Which of 14 zinc-doped crystals has a maximum gap near the Fermi level of 2.2 eV, within 0.1 eV? The maximum gap near the Fermi level is calculated with r2SCAN in VASP 6.6.1, one candidate at a time. Each candidate's distance to the site's neighbours is already known from past calculations. The table gathers them in one place.

\begin{tabular}{lrrr}
\hline
candidate & crystal structure & defect & mean distance to neighbours (Å) \\
\hline
TaAlO4 & Cmmm & Zn-doped, cell of 24 atoms & 2.0665 \\
Li4HgP2 & R-3m & Zn-doped, cell of 28 atoms & 2.5550 \\
Cr2O3 & R-3c & Zn-doped, cell of 40 atoms & 2.0926 \\
Al4Sb3As & Amm2 & Zn-doped, cell of 32 atoms & 2.5995 \\
AlInSbP & P3m1 & Zn-doped, cell of 36 atoms & 2.5492 \\
Cd2HgTe3 & Pm & Zn-doped, cell of 24 atoms & 2.6875 \\
CaLaAlO4 & I4mm & Zn-doped, cell of 35 atoms & 1.9525 \\
ScAlN2 & R-3m & Zn-doped, cell of 32 atoms & 2.1798 \\
Al2SiO5 & Pnma & Zn-doped, cell of 32 atoms & 2.0281 \\
InCuSe2 & I-42d & Zn-doped, cell of 32 atoms & 2.4742 \\
CdSiAs2 & I-42d & Zn-doped, cell of 32 atoms & 2.5218 \\
InTlSe2 & I4/mcm & Zn-doped, cell of 32 atoms & 2.5220 \\
GaInN2 & R3m & Zn-doped, cell of 28 atoms & 2.0132 \\
YAlN2 & R-3m & Zn-doped, cell of 28 atoms & 2.2868 \\
\hline
\end{tabular}

Past calculations on zinc-doped crystals point to a trend. A larger distance to the site's neighbours mostly comes with a smaller maximum gap near the Fermi level. This guides the choice of candidates.

The first candidate is Zn-doped InCuSe2. Its maximum gap near the Fermi level comes out at 0.2 eV. That is too low, so the next candidate should have a smaller distance to the site's neighbours. The choice is Zn-doped Cr2O3, whose distance to the site's neighbours is 2.0926 Å. It gives 2.2 eV. That result is close enough to the target of 2.2 eV. The search ends with this crystal.